At which pressure does the lattice parameter a of TiC (rock salt) reach 4.248 Å, to within 0.002 Å? Calculations with PBEsol in the unnamed code answer this. The available settings are 0, 3, 6 and 9 GPa, and no others.

First run at 0 GPa: the result is 4.293 Å.

6 GPa is tried next because the value so far is too high and pressure usually shortens the lattice parameters. The result is 4.263 Å.

The last two runs, joined by a straight line, point to about 9.0 GPa. The run is made at 9 GPa, the nearest setting, and gives 4.248 Å.

That is within the tolerance, so the search ends here.